The pressure required for ScCo (CsCl type) to have a shortest interatomic distance of 2.628 Å, within a tolerance of 0.004 Å, is found through a series of PBEsol calculations in the unnamed code. Calculations are available only at the settings -2, -1, 0, 0.3, 0.7, 1.5, 3, 5, 7.5 and 10 GPa.

The opening run is made at 0.7 GPa and gives 2.655 Å. The value obtained so far is too high. Since pressure usually brings the atoms closer together, the next run uses 10 GPa, which gives 2.602 Å. The last two runs, joined by a straight line, point to roughly 5.44 GPa. At 5 GPa, the closest setting that can be used, the result is 2.629 Å. With the result inside the tolerance, the search is complete after three runs.

In the order in which they were performed, the runs are as follows.

```
pressure (GPa)  shortest distance (Å)
0.7                             2.655
10                              2.602
5                               2.629
```